This section reports on a search for the biaxial strain in the (0001) plane at which W3MoSe8 (P-6m2) attains a density of 9.09 g/cm³, with a tolerance of 0.01 g/cm³. All runs use PBE+D3(BJ) in GPAW 26.7.0. The runs are restricted to -1, -0.5, 0, +0.5 and +1 %, and no other settings are available.

The initial run was made at 0 % and produced 8.95 g/cm³. Because stretching a crystal usually lowers its density, a value that is too low indicates which side of the range to pursue. The run at -0.5 % was chosen on that basis and yields 9.03 g/cm³. On a straight-line estimate through the last two results, the target lies at about -0.88 %. The next run was therefore made at -1 %, the nearest possible setting, and gave 9.10 g/cm³. The result is within the tolerance, so no further runs are required.